The task is to find, among 12 crystals that contain tin, one with a minimum direct gap of 0.840 eV within 0.200 eV. The minimum direct gap is calculated with GLLB-SC in GPAW, candidate by candidate. Structures come from an earlier relaxation with HSE06. The candidates and their known mean atomic masses are listed below.

```
candidate	structure	mean atomic mass (u)
SnO2	I-42d	50.24
Ba2TiSnO6	Fm-3m	53.72
MgSnO3	cubic perovskite	38.20
Li8SiSnO8	Amm2	18.35
Ba2SnO4	I4/mmm	65.34
BaSnO3	cubic perovskite	60.81
ZnSnPbSe3	P3m1	104.70
SnPb5S6	C2/m	112.26
SrSnO3	Imma	50.87
Ca2SiSnP4	I-4	43.86
SnPb5Te6	C2/m	160.03
Cd2SiSnP4	I-4	61.94
```

For crystals that contain tin, earlier results link a higher mean atomic mass mostly to a smaller minimum direct gap. The next candidate is chosen accordingly.

We start with Ba2TiSnO6. Its minimum direct gap comes out as 5.270 eV. Since the value is too high, we pick SnPb5S6, whose mean atomic mass is higher at 112.26 u. The result is 0.740 eV. This crystal fits the target within tolerance, so the search stops here.